**The elastic constant C44 of crystals that contain nitrogen: finding a suitable crystal**

In this exercise, the elastic constant C44 of 16 crystals that contain nitrogen is calculated candidate by candidate with SevenNet-l3i5 in SevenNet 0.13.0, until one is found at 56 GPa within 4 GPa. Earlier work has established the formation energy of all candidates. The values are as follows.

| candidate | formation energy (eV/atom) |
|---|---|
| Ti4C3N (Pm-3m) | -1.1670 |
| Zr3Hf2CN4 (R-3m) | -1.6159 |
| GaAl3N4 (P-43m) | -1.2042 |
| HfMoCN (P4/mmm) | -0.6415 |
| TaV2MoCN3 (P3m1) | -0.6587 |
| ZrHfN2 (P-6m2) | -1.7213 |
| Y3GaInN5 (R3m) | -0.9655 |
| YSc2N3 (I4/mmm) | -1.8075 |
| GaInAsN (P3m1) | -0.0664 |
| CrMo3C2N2 (P-6m2) | -0.2192 |
| Zr2HfCN2 (I4/mmm) | -1.5161 |
| GaAlN2 (P3m1) | -0.9784 |
| YSc2InN4 (I-4m2) | -1.2867 |
| VW2N3 (R32) | -0.4811 |
| TiAlN2 (P-4m2) | -1.3124 |
| Ta2NbCN2 (P3m1) | -0.7920 |

Among crystals that contain nitrogen, a higher formation energy has mostly gone together with a lower elastic constant C44 in earlier results. We use this tendency to choose among the candidates.

For Zr3Hf2CN4, the first candidate, the elastic constant C44 is found to be 149 GPa. The result exceeds the target. We therefore turn to VW2N3, whose formation energy is higher at -0.4811 eV/atom, and obtain 98 GPa. As the result is too high, we proceed to GaInAsN, whose formation energy of -0.0664 eV/atom is higher. The calculation gives 18 GPa. From a linear estimate based on the last two results, the target should lie at a formation energy of about -0.2634 eV/atom. The nearest candidate left is CrMo3C2N2 (-0.2192 eV/atom), which gives 55 GPa. This crystal is therefore the one sought, and the search ends here.